The target is a heat capacity at 300 K of 11.02 J/(K·mol of atoms) with a tolerance of 0.20 J/(K·mol of atoms), among 9 crystals of space group Cm. Calculations use PET-OMAD-S in UPET 0.3.1, one candidate at a time. The volume per atom of every candidate is known from earlier calculations and listed below.

| candidate | volume per atom (Å³) |
|---|---|
| Cd2TeS | 29.186 |
| Al2GaAs2P | 21.964 |
| GaInN2 | 13.341 |
| Tl2Bi2TeSe3 | 29.833 |
| AlB3N4 | 7.013 |
| Zn3CdO4 | 12.797 |
| Mg2TeSe | 29.563 |
| MgCdTe2 | 33.801 |
| GaIn3N4 | 14.437 |

The choice follows a trend from earlier results for crystals of space group Cm: where the volume per atom is larger, the heat capacity at 300 K is mostly higher as well. We begin with Cd2TeS. Its heat capacity at 300 K comes out as 23.90 J/(K·mol of atoms). This is too high, so the next candidate has a smaller volume per atom: AlB3N4, at 7.013 Å³. It gives 11.15 J/(K·mol of atoms). That matches the target of 11.02 J/(K·mol of atoms), and the search among the crystals stops here.